At which isotropic strain does GaN (zinc blende) reach a shortest interatomic distance of 1.917 Å, within 0.005 Å? This is answered with PBE calculations in the unnamed code. Only the settings -2.5, -1.5, 0, +1 and +2.5 % are available for calculation.

The search starts at 0 %, which gives 1.970 Å. The last result was too high. The relevant physical fact is that stretching the lattice lengthens the bonds. Accordingly, -2.5 % was chosen next. This run gave 1.920 Å. The deviation from 1.917 Å is within the tolerance. In total, the search took two runs.